The task is to pick out, from 13 crystals of space group I-4m2, one with a band gap of 2.723 eV within 0.200 eV. The candidates are calculated singly with optB88-vdW in VASP. For the geometry, we relied on structures relaxed earlier with PBE. For guidance we have the mean atomic mass of all candidates, as follows:

| candidate | mean atomic mass (u) |
|---|---|
| RbAlH4 | 19.41 |
| ZnCd2S3 | 64.40 |
| In3AsP2 | 80.22 |
| HfGe2SnO8 | 47.54 |
| MgTa2PbN4 | 81.18 |
| HfNbGe2O8 | 45.39 |
| HfTiGe2O8 | 41.63 |
| ZrHfSi2O8 | 37.82 |
| Al3AsP2 | 36.30 |
| CsAlH4 | 27.32 |
| SrMgTa2N4 | 66.23 |
| Sc2AsPO8 | 26.98 |
| Ga3AsP2 | 57.67 |

Among crystals of space group I-4m2, a higher mean atomic mass has mostly gone with a smaller band gap in earlier results, so that is our guide here.

We began with Ga3AsP2, whose band gap comes out at 0.925 eV. The result is below the target, so the next pick has a lower mean atomic mass. That is ZrHfSi2O8, with 37.82 u, and it gives 4.695 eV. The straight line through the last two results reaches the target at a mean atomic mass of about 48.20 u, so HfGe2SnO8, with 47.54 u, is next. It comes out at 2.061 eV. Going by a linear estimate from the last two results, the target lies at a mean atomic mass of about 45.10 u. The best match left is HfNbGe2O8 at 45.39 u, giving 0.000 eV. The result for HfNbGe2O8 moved away from the target, against the rule of thumb, so the mean atomic mass is not all that matters. We carry on with the search. Since we fell short, the next candidate is HfTiGe2O8, whose mean atomic mass is lower at 41.63 u. It comes out at 2.711 eV. This is the one we were looking for, found after five runs.